This experiment searches 16 crystals that contain aluminium for a band gap of 0.67 eV, allowing 0.10 eV either way. Each candidate is calculated separately with TPSS, using VASP.

Known values of the mean atomic mass for the candidates are as follows.

```
candidate,structure,mean atomic mass (u)
Al3SbP2,Imm2,44
AlAs,zinc blende,51
AlNiCu2,R-3m,53
AlGaNi2,Heusler,54
Al3P2N,Imm2,26
AlGaRu2,Heusler,75
AlBN2,Pca2_1,16
Al3Ag,Cu3Au type,47
Al3AsP2,P3m1,36
AlRh,CsCl type,65
AlSb,R-3m,74
Al2TeS2,I4_1md,49
AlIn2As2P,Cm,73
AlGa2N3,P3m1,35
AlInSbP,P-4m2,74
LaAlO3,cubic perovskite,43
```

For crystals that contain aluminium, earlier results suggest that the mean atomic mass and the band gap mostly move in opposite directions. Candidates with a higher mean atomic mass are therefore expected to have a smaller band gap.

The first candidate is LaAlO3, with a band gap of 3.47 eV.

The value is too high. We move to a higher mean atomic mass and take AlGaRu2 (75 u), which gives 0.00 eV.

Because the last result falls short of the target, AlRh is taken next for its lower mean atomic mass of 65 u. Its result is 0.00 eV.

The value is too low, so the search turns to a lower mean atomic mass: AlGaNi2, at 54 u, gives 0.00 eV.

Since the value is too low, the next crystal should have a lower mean atomic mass. The choice is Al3Ag, at 47 u, and it yields 0.00 eV.

The result lies below the target, which points to a lower mean atomic mass. The next candidate is Al3SbP2, with 44 u, and it gives 0.76 eV.

With this the search is complete. This crystal meets the target of 0.67 eV within the tolerance.